Crystals that contain aluminium: locating a crystal by its density

Among 9 crystals that contain aluminium, I searched for a density of 2.600 g/cm³ within 0.100 g/cm³, running LDA in SIESTA for one candidate at a time. Candidates with their known mean atomic mass:

```
candidate	mean atomic mass (u)
NbAl (R-3m)	59.94
AlCuBr4 (C2/m)	68.36
AlCdS2F (P4/mmm)	44.50
AlIn6As3P4 (R3m)	76.04
NbAlWC (P-3m1)	78.93
Al4AsPN2 (Imm2)	30.23
KAlO2 (Fd-3m)	24.52
YAl3Ni2 (P6/mmm)	47.87
AlSb (Pa-3)	74.37
```

Among crystals that contain aluminium, a higher mean atomic mass has mostly gone with a higher density in earlier results, so the search uses that. AlCuBr4 first: 4.885 g/cm³. Above target, so the next candidate has a lower mean atomic mass: AlCdS2F at 44.50 u. It gives 4.709 g/cm³. The result is too high. KAlO2, whose mean atomic mass is 24.52 u and so lower, gives 2.620 g/cm³. This crystal meets the target within the tolerance. Total: three runs.